**Finding a wanted volume per atom among crystals that contain sulfur**

One candidate at a time, MACE-MPA-0+D3(BJ) runs in MACE 0.3.16 look for a crystal among 10 crystals that contain sulfur with a volume per atom of 20.790 Å³, within 0.400 Å³.

Already known for all candidates is the mean atomic mass:

| candidate | structure | mean atomic mass (u) |
|---|---|---|
| NaTaS3 | R3c | 60 |
| ZnPb3S4 | R-3m | 102 |
| Lu2MgS4 | I-42d | 72 |
| GaIn3Te2SeS | P3m1 | 98 |
| Bi2SI2O | P-4m2 | 120 |
| W3MoS8 | Cm | 75 |
| Zn4CdHgS6 | Pm | 64 |
| KSbS2 | R-3m | 56 |
| Cd7HgTe2S6 | P3m1 | 90 |
| NaHSO4 | P2_1/c | 17 |

For crystals that contain sulfur, earlier results suggest that the volume per atom is mostly larger where the mean atomic mass is higher, so the choice follows the mean atomic mass.

First candidate: NaHSO4, with a volume per atom of 11.910 Å³. Since the result falls short of the target, the next candidate is chosen with a higher mean atomic mass. This is Zn4CdHgS6, with a mean atomic mass of 64 u, and its calculation yields 21.380 Å³. A straight line through the two latest results reaches the target at a mean atomic mass of about 61 u. Next is NaTaS3, the closest left at 60 u, giving 20.945 Å³. This is the crystal that was wanted, and the search ends.